The question addressed here is which of 10 crystals of space group P4/mmm has a net spin moment per atom of 0.19 μB, within 0.03 μB. The net spin moment per atom is calculated with LDA in SIESTA for one candidate at a time.

As a starting point, the table below collects the volume per atom of each candidate, as obtained in earlier calculations.

| candidate | volume per atom (Å³) |
|---|---|
| Mn6SiSnC2 | 10.576 |
| CaFeO2 | 10.844 |
| Mn2ZnAu | 13.708 |
| SrFeCO2 | 11.056 |
| Mn6NiIr | 10.578 |
| FeCo2Ni | 10.152 |
| CoIr | 11.866 |
| In2CoNi | 14.367 |
| Al2CoAg | 13.215 |
| Mn2AlAu | 13.871 |

For crystals of space group P4/mmm, earlier results indicate that a larger volume per atom mostly comes with a smaller net spin moment per atom. This relation is used to direct the search.

1. The first candidate is CaFeO2, and its net spin moment per atom is calculated to be 0.66 μB.
2. The result lies above the target, so the next candidate should have a larger volume per atom. This is CoIr, whose volume per atom is 11.866 Å³, and it yields 0.35 μB.
3. The result is too high, so a candidate with a larger volume per atom is needed, and Al2CoAg, at 13.215 Å³, gives 0.00 μB.

Across the three runs carried out, no crystal met the requirement. The guiding rule and the values already obtained indicate that the desired volume per atom should lie between 11.866 Å³ and 13.215 Å³, and because none of the untried candidates falls inside these bounds, the search was brought to an end. The nearest value was found for CoIr, namely 0.35 μB.